Target: a maximum zone-centre phonon frequency without LO shift of 375.0 cm⁻¹, within 2.0 cm⁻¹, for AlIn2Sb2As (P3m1). Setting varied: pressure. Method: SevenNet-l3i5+D3(BJ) in SevenNet 0.13.0. No setting other than 0, 2, 4 and 6 GPa can be run.

The search starts at 0 GPa, which gives 338.7 cm⁻¹. Starting from an end of the range gave a value that was too low. All remaining settings lie on one side, and 2 GPa is next. The result is 358.6 cm⁻¹. By a linear estimate the target lies at about 3.6 GPa. The run at 4 GPa, the nearest setting, gives 375.4 cm⁻¹. This matches the target within the tolerance. The search ends here, after three runs.